Tuning the mean nearest-neighbour distance of BaSrTi2O6 (Pm) through the biaxial strain in the (100) plane

The task is to find the biaxial strain in the (100) plane at which BaSrTi2O6 (Pm) has a mean nearest-neighbour distance of 2.0725 Å, to within 0.0007 Å, using calculations with PBEsol in VASP. For this task, the runs have been set up at -1.6, -0.8, 0, +0.8 and +1.6 % and at no other settings.

As a starting point we take 0 %, and the result is 2.0645 Å.

Since the value is too low and stretching a crystal usually moves its atoms apart, there is no need to test settings on the other side. The next run, at +0.8 %, produces 2.0694 Å.

Fitting a straight line through the last two runs, we expect the target at about +1.31 %, so the next run is at +1.6 %, the nearest possible setting. It gives 2.0729 Å.

Since the value now falls within the tolerance, no further runs are needed, and the search finishes after three runs.